The aim is to find the share of As replaced by Bi at which Cd2Ge2As3P (C2) has a Debye temperature of 220 K within 6 K, using PET-OMat-S calculations in UPET 0.3.1. Runs are available only at 0, 33.3, 66.7 and 100 %.

The search starts at 0 %, where the value is 263 K. The starting run, at the edge of the range, returned a value above the target. This leaves settings on a single side. The run with 33.3 % follows and yields 217 K. This meets the target of 220 K within the allowed deviation. No further runs are needed.